**The lattice parameter c of Bi2SeO2 (I4/mmm) as a function of share of Se replaced by Te, and where it meets the target**

At what share of Se replaced by Te does the lattice parameter c of Bi2SeO2 (I4/mmm) come to 12.3058 Å, within 0.0050 Å? Calculations with r2SCAN+D3(BJ)+SOC in the unnamed plane-wave code will settle this. We should keep in mind that runs can only be made at the following settings: 0, 7.69, 12.5 and 20 %.

We begin at 12.5 % and obtain 12.2722 Å.
We are too low, but one run does not show which direction raises the value. A second run at 0 % gives 12.2043 Å.
A straight line through the last two runs reaches the target at about 18.7 %. The nearest available setting is 20 %, and it gives 12.3072 Å.
This result is within the tolerance, so the search is finished.